For ZnCdTe2 (P-4m2), find the biaxial strain in the (110) plane that gives an in-plane stress of −1.088 GPa, within 0.100 GPa. Method PBE, program SIESTA. Only -2.4, -1.2, +1.2 and +2.4 % are available as settings.

At −1.2 % the result is −0.539 GPa. The result so far is too high, and more stretching needs more tensile stress. −2.4 % is therefore next and gives −1.152 GPa.

This is within tolerance, and the search ends after two runs. An interpolation between runs puts exactly −1.088 GPa at about −2.27 %.